Goal: find the strain along [11-20] under uniaxial stress at which the volume per atom of MgZnO2 (R-3m) reaches 10.00 Å³, within 0.01 Å³. Calculations with PET-OMat-S in UPET 0.3.1. We can compute at -1.5, 0, +1.5 and +3 %, and at no setting in between.

First run at +3 % gives 10.08 Å³. As stretching a crystal usually gives it more volume, a value that is too high calls for a step toward 0 %. That run gives 9.93 Å³.

Drawing a line through the last two results gives about +1.4 %. At +1.5 % the result is 10.00 Å³. This result is close enough to 10.00 Å³, and the search ends.